## Finding a crystal with a chosen mean nearest-neighbour distance among crystals that contain phosphorus

We have 13 crystals that contain phosphorus. We want one with a mean nearest-neighbour distance of 2.5250 Å, give or take 0.0200 Å. Each candidate is calculated in turn, using GFN1-xTB in tblite 0.8.0.

Below is the known mean atomic mass of each candidate.

| candidate | mean atomic mass (u) |
|---|---|
| Al3In3AsP5 (P3m1) | 54.6 |
| AlIn2P3 (P-3m1) | 58.3 |
| GaIn4P5 (R3m) | 68.4 |
| B4BiP3 (Amm2) | 43.1 |
| Al2GaIn2P5 (R3m) | 50.8 |
| In5AsP3N (P1) | 75.6 |
| GaB5P6 (Cm) | 25.8 |
| AlInAsP3 (P3m1) | 51.6 |
| Ga10SbAsP8 (Pm) | 57.1 |
| Al2Ga2AsP3 (Pmm2) | 45.2 |
| In3AsP2 (Cm) | 80.2 |
| Al3Ga3AsP5 (Cm) | 43.3 |
| In4As3P (Pmm2) | 89.4 |

In earlier results for crystals that contain phosphorus, mean atomic mass and mean nearest-neighbour distance mostly rise together. So we pick candidates by their mean atomic mass.

Candidate one is Al3Ga3AsP5, with a result of 2.4049 Å. With the result below the target, the search moved to Al3In3AsP5, whose mean atomic mass is higher at 54.6 u, and obtained 2.4593 Å. Draw a straight line through the last two results. It puts the target at a mean atomic mass of about 68.2 u. Of the candidates left, GaIn4P5 comes nearest, at 68.4 u. It gives 2.5291 Å. This crystal is the one we were looking for.